**Locating the share of O replaced by S at which Li2O (antifluorite) attains a target density**

The question addressed is which share of O replaced by S brings the density of Li2O (antifluorite) to 1.92 g/cm³, within 0.02 g/cm³. Answers are obtained from r2SCAN calculations carried out in the unnamed plane-wave code. Calculations are available only at the following settings: 0, 25, 50, 75 and 100 %.

A first calculation is made at 75 % and returns 1.74 g/cm³.

As the result falls short of the target and its dependence on the setting is not yet known, a second point is taken at 50 %, which gives 1.82 g/cm³.

A straight line through the last two results reaches the target at about 19 %. The nearest available setting, 25 %, gives 1.93 g/cm³.

The result lies within the tolerance, so the search is concluded.